Aim: find the strain along [001] under uniaxial stress at which the transverse strain of NiCuAgSn (Pmm2) reaches -1.0 %, within 0.1 %. Calculations with PBE in VASP answer this. The choice of setting is limited to -3, -1.5, +1.5 and +3 %.

First run at +1.5 %. Result: -0.5 %.

The value is too high. We know that a crystal that is stretched in one direction usually shrinks across it. So we move to +3 %. The result is -1.0 %. The result is close enough to the target. No further run is needed.